### Finding a crystal with a chosen effective electron mass among crystals of space group C2

Which of 13 crystals of space group C2 has an effective electron mass of 0.283 mₑ, within 0.030 mₑ? We calculate the effective electron mass for one candidate at a time. Each run uses r2SCAN in GPAW.

For each candidate, the band gap is already known from previous calculations. The table collects them.

```
candidate	band gap (eV)
V4WMoO16	1.2
Al3Ga3In2As8	1.0
YInSi2O7	4.4
ScAlSi2O7	5.2
Si5SnC6	1.8
LuYSi2O7	5.4
TiSn3Se2S6	0.5
AlInCdTe2S2	1.6
Si5Ge7	1.0
Mg3Zn3In4N8	0.3
ZnIn4CdSe8	1.4
ZrSnO4	3.3
MgAlInTe2S2	1.9
```

Earlier results for crystals of space group C2 show a trend. Those with a larger band gap mostly have a larger effective electron mass. We use this to choose the next candidate.

1. We start with Mg3Zn3In4N8. The result is 0.062 mₑ.
2. The last result is too low. We therefore try Al3Ga3In2As8, whose band gap of 1.0 eV is larger. This gives 0.088 mₑ.
3. The result is below the target. The next candidate should have a larger band gap. We take ZnIn4CdSe8, whose band gap is 1.4 eV. It gives 0.147 mₑ.
4. Draw a straight line through the last two points. It meets the target at a band gap of about 2.3 eV. We take MgAlInTe2S2, with 1.9 eV, which gives 0.278 mₑ.

This crystal meets the tolerance. The search ends after four runs.